At what strain along [11-20] under uniaxial stress does the density of Cu (hcp) come to 8.696 g/cm³, to within 0.004 g/cm³? I looked for it with PBE, run in GPAW 26.7.0. At the moment the only settings I can compute are 0, +1, +2 and +3 %.

Starting at 0 %, I got 8.723 g/cm³. The current value is too high. The relevant fact here is that stretching a crystal usually lowers its density. Following it, the next setting is +2 %. That run gives 8.668 g/cm³. The linear estimate from the last two runs is about +1.0 %. I used +1 %, the closest setting, and got 8.695 g/cm³. That is close enough to the target of 8.696 g/cm³, and I stopped there.

Below are all the runs I just described, in the order they were made.

| strain (%) | density (g/cm³) |
|---|---|
| 0 | 8.723 |
| 2 | 8.668 |
| 1 | 8.695 |